**Selecting among point defects in crystals that contain nitrogen by defect formation energy**

We search 11 point defects in crystals that contain nitrogen for a defect formation energy of 2.642 eV, allowing 0.300 eV. One candidate at a time is calculated with PBE in VASP 6.6.1.

Table: outward shift of the neighbours for each candidate, taken from earlier calculations.

| candidate | crystal structure | defect | mean outward shift of neighbours (Å) |
|---|---|---|---|
| Sc3In2N5 | C2/m | N vacancy (next to 1 In and 5 Sc), cell of 29 atoms | 0.06 |
| Al2Ga3P3N2 | R3m | N vacancy (1-fold site), cell of 29 atoms | -0.29 |
| HfTi4C2N3 | Cm | N vacancy (site 1 of 3), cell of 29 atoms | 0.09 |
| Hf4CN3 | Pm-3m | N-on-C antisite, cell of 32 atoms | 0.02 |
| AlIn5N6 | P3m1 | In vacancy (site 1 of 5), cell of 35 atoms | 0.23 |
| Al2PN | R3m | P vacancy, +0.75% biaxial strain in the (0001) plane, cell of 27 atoms | -0.22 |
| Ge2SnN4 | Pm | Ge-on-Sn antisite (site 2 of 2), cell of 28 atoms | -0.16 |
| Ga3AlN4 | P3m1 | Ga-on-Al antisite, cell of 32 atoms | 0.05 |
| WMo3N4 | P-3m1 | Mo vacancy (site 2 of 2), cell of 31 atoms | 0.00 |
| ScAl2InN4 | P3m1 | Al vacancy (site 2 of 2), cell of 31 atoms | 0.34 |
| Zr3AlN | Cmcm | Al-on-Zr antisite (15-fold site), cell of 30 atoms | 0.06 |

Earlier results for point defects in crystals that contain nitrogen show that those with a larger outward shift of the neighbours mostly have a higher defect formation energy. This guides the choice of the next candidate. We start with the P vacancy in Al2PN and obtain 1.590 eV. Below the target: the next choice is the Ge-on-Sn antisite in Ge2SnN4, with a larger outward shift of the neighbours of -0.16 Å, giving -1.310 eV. For the Ge-on-Sn antisite in Ge2SnN4, the result lies further from the target than before. This shows that the outward shift of the neighbours does not determine everything. As the value fell short of the target, the next candidate was the N vacancy in HfTi4C2N3, whose outward shift of the neighbours was larger at 0.09 Å. The result was 2.594 eV. This crystal is the one sought, and the search ends.